For GaP (zinc blende), the share of P replaced by Sb giving a Debye temperature of 427.9 K within 9.0 K is located with PBEsol calculations in VASP. Only 0, 25, 50, 75 and 100 % are supported as settings for new runs.

A first run is made at 75 %, giving 281.4 K.

Too low. A second run at 50 % is needed to establish the direction and gives 317.5 K.

Not far enough yet. The next run is made further on, at 25 %, and gives 367.3 K.

Since the target has not yet been reached in this direction, 0 % is taken next, with the result 434.1 K.

This is within the tolerance, and the search ends.